Which of these 10 crystals that contain aluminium has a net spin moment per atom of 1.159 μB, give or take 0.040 μB? One candidate at a time, r2SCAN+rVV10 calculations in VASP 6.6.1 answer that. Before these runs, all structures were relaxed with r2SCAN. Earlier calculations give the density of states near the Fermi level of every candidate, listed below.

| candidate | DOS within 0.2 eV of the Fermi level (states/eV per atom) |
|---|---|
| Al2CoRh (P4/mmm) | 0.251 |
| Al4CoPtRu2 (Cmmm) | 0.349 |
| Al2Ni2Cu3Pt3 (Pm) | 0.526 |
| Al4CoPtRh2 (P4/mmm) | 0.342 |
| Al4CoPtIr2 (Cmmm) | 0.211 |
| Al2Ni2Cu3Ag3 (Pm) | 0.485 |
| AlFe6SnC2 (Fm-3m) | 0.701 |
| AlFe6Si (R-3m) | 0.849 |
| Al4Co2Ni (Cm) | 0.367 |
| Al4CoCu2Pt (Cmmm) | 0.218 |

For crystals that contain aluminium, earlier results suggest that a higher density of states near the Fermi level usually comes with a larger net spin moment per atom, so the choice follows that trend.

For Al4CoPtRu2, the first candidate, the calculation gives 0.058 μB. The value falls short, so the choice falls on AlFe6SnC2, which has a higher density of states near the Fermi level of 0.701 states/eV per atom. It gives 1.135 μB. With that, the search is over, since this crystal meets the target within tolerance.